Biaxial strain in the (0001) plane needed for a chosen density in Ta4VWC6 (P3m1)

Which biaxial strain in the (0001) plane brings the density of Ta4VWC6 (P3m1) to 13.67 g/cm³? We accept results within 0.03 g/cm³. Each run is done with Quantum ESPRESSO at the PBE level. Runs are only possible at -3.6, -2.4, -1.2 and 0 %.

The first run, at 0 %, gives 13.28 g/cm³. The search stands at a value that is too low. It is known that stretching a crystal usually lowers its density. Following that, the next setting is -1.2 %. It gives 13.48 g/cm³. The last two runs suggest, by a straight line, a setting of about -2.3 %. The closest we can use is -2.4 %. It gives 13.67 g/cm³. The result falls within the tolerance. The search is done, with three runs in total.

Below is a record of each run. The first row is the first run made.

```
strain (%)	density (g/cm³)
0	13.28
-1.2	13.48
-2.4	13.67
```